At which biaxial strain in the (100) plane does the minimum direct gap of SiGeO4 (P-42_1m) reach 4.657 eV, within 0.030 eV? This is answered by calculations with HSE06@PBE in GPAW. Before these calculations, the structures had been relaxed with a different method, PBEsol. Runs can be carried out at -1.6, -0.8, 0, +0.8 and +1.6 %, and at no other setting.

The search starts at 0 %. The result there is 4.958 eV. This is too high. One run does not show which direction to take, so a second run is made at -0.8 %, giving 5.129 eV. A straight line through the last two points puts the target near +1.41 %. We run at +1.6 %, the nearest available setting, and obtain 4.652 eV. This agrees with the target of 4.657 eV to within the tolerance, which ends the search after three runs.